**Locating the pressure that gives Si5Ge6Pb (P3m1) a chosen lattice parameter a**

The aim is to find the pressure at which the lattice parameter a of Si5Ge6Pb (P3m1) reaches 3.970 Å, to within 0.001 Å. Calculations with r2SCAN in GPAW are used for this. No settings other than 0, 0.5, 1 and 1.5 GPa are available for calculation.

At 0 GPa, the first result is 3.980 Å.

So far the value is too high. It is known that pressure usually shortens the lattice parameters. Accordingly, 0.5 GPa is tried next and gives 3.970 Å. That meets the target of 3.970 Å within the tolerance, and the search stops after two runs.